Biaxial strain in the (001) plane needed for a chosen maximum atomic spin moment in Mn2SnS4 (Cmmm)

We look for the biaxial strain in the (001) plane at which Mn2SnS4 (Cmmm) has a maximum atomic spin moment of 4.094 μB. A deviation of up to 0.006 μB is accepted. Each run is a PBEsol calculation with VASP 6.6.1. Only the settings -2.4, -1.2, 0, +1.2 and +2.4 % are available for runs.

The search begins at 0 %, with a result of 4.066 μB. The result lies below the target. A second run at +1.2 % should show the direction. It gives 4.094 μB. This value is close enough to the target of 4.094 μB. The search took two runs.